We look for an effective hole mass of 0.47 mₑ, to within 0.04 mₑ, among 14 crystals of space group I4/mmm, calculating the candidates one by one with PBEsol in VASP. Earlier calculations provide the band gap of every candidate. We collect them in the following table.

```
candidate    band gap (eV)
Cs3Rb2I3Br2           3.67
Cs2AgAuCl6            0.49
CsAuCl3               0.55
Sr2Ca2As2O            1.14
Rb2CdCl4              3.15
Mg3Br4F2              3.31
Y2InN3                0.67
Sr3Sc2S6              1.05
K4IBr2Cl              3.81
Sr2SnO4               2.80
Ba3Zr2S7              0.37
Sr2ZnP2               0.30
Li2Nb2PbO7            1.57
YSc2GaN4              0.42
```

Within crystals of space group I4/mmm, earlier results show the band gaps and effective hole masses mostly rising together, with a larger band gap usually meaning a larger effective hole mass. This is what guides our choice.

Starting with Mg3Br4F2, we get 1.33 mₑ. Too high, so we move to a smaller band gap and try Ba3Zr2S7 (0.37 eV). Its result is 0.76 mₑ. That is too high, so next comes a crystal with a smaller band gap: Sr2ZnP2, whose band gap is 0.30 eV. It gives 0.40 mₑ. After three runs, the search stops without finding the crystal. The rule behind the search places its band gap between 0.30 eV and 0.37 eV, and no candidate left untried has a value there. The nearest we came was Sr2ZnP2, with 0.40 mₑ.